Calculations with PET-OMAD-S in UPET 0.3.1 are used to search 14 crystals that contain bromine for a longitudinal speed of sound of 2.705 km/s, within 0.050 km/s. One candidate is calculated at a time.

The following table summarises the mean nearest-neighbour distance of the candidates, taken from earlier calculations.

| candidate | structure | mean nearest-neighbour distance (Å) |
|---|---|---|
| LiAg3Br4 | Pm-3m | 2.823 |
| Cu2IBr | P-4m2 | 2.475 |
| Na4TlBrCl4 | R-3m | 2.871 |
| Cu3AgBr4 | Pm-3m | 2.697 |
| RbBr | CsCl type | 3.528 |
| K2PtBr4 | P4/mmm | 2.703 |
| Zn4Cd2Hg2P4BrCl3 | Fmm2 | 2.397 |
| CsHgIBr2 | P4/mmm | 3.050 |
| InCdS2Br | C2/m | 2.626 |
| KNa3Br4 | Pm-3m | 3.065 |
| Pt2BrN | P-4m2 | 2.161 |
| AlSnBrN2 | I-4m2 | 2.032 |
| Cs2BrCl | R-3m | 3.492 |
| CaBr2 | Pnnm | 2.867 |

Earlier results for crystals that contain bromine show that those with a larger mean nearest-neighbour distance mostly have a lower longitudinal speed of sound. This guides the choice of the next candidate. The search begins with AlSnBrN2. Its longitudinal speed of sound is calculated as 6.043 km/s. Since the result exceeds the target, the next candidate should have a larger mean nearest-neighbour distance. This is RbBr (3.528 Å), which gives 2.695 km/s. This crystal meets the target of 2.705 km/s within the tolerance and is the one sought.